This memo describes a search among 11 crystals of three elements for one with an elastic constant C13 of 44.49 GPa, within 3.00 GPa. Candidates are calculated one by one with PBEsol in VASP. The table below lists the volume per atom of each candidate, as known from earlier calculations.

```
candidate  structure  volume per atom (Å³)
ZrSiS         P4/nmm                 16.60
HfVN2         P4/mmm                 10.12
ScTlSe2         R-3m                 25.00
BaSnS2          R-3m                 28.14
Al2BSb3         P3m1                 25.49
TiAlCu          P3m1                 14.43
ScGaN2        P4/mmm                 10.47
In2BP3         I-4m2                 20.06
RbKS          P4/nmm                 32.64
KNaSe         P4/nmm                 31.01
MgPbSe2         R-3m                 24.34
```

Earlier results for crystals of three elements show that those with a larger volume per atom mostly have a lower elastic constant C13. This guides the choice of the next candidate.

Starting with ZrSiS, the calculation yields an elastic constant C13 of 81.78 GPa. The result lies above the target, so MgPbSe2 is taken next because of its larger volume per atom of 24.34 Å³. It gives 44.00 GPa. The crystal sought has thus been found after two runs.